For VTeSe (single layer), the goal is a mean nearest-neighbour distance of 2.579 Å within 0.001 Å, and PBE calculations in VASP 6.6.1 are used to find the biaxial strain in its plane that achieves it. Only the settings -1, -0.5, 0, +0.5 and +1 % were available for the calculations, and any answer must be drawn from them.

Starting at 0 %, the calculation returns 2.574 Å. The value so far was too low. Because stretching a crystal usually moves its atoms apart, the next run used +0.5 %, which gave 2.578 Å. That is close enough to the target of 2.579 Å, and the search is complete after two runs.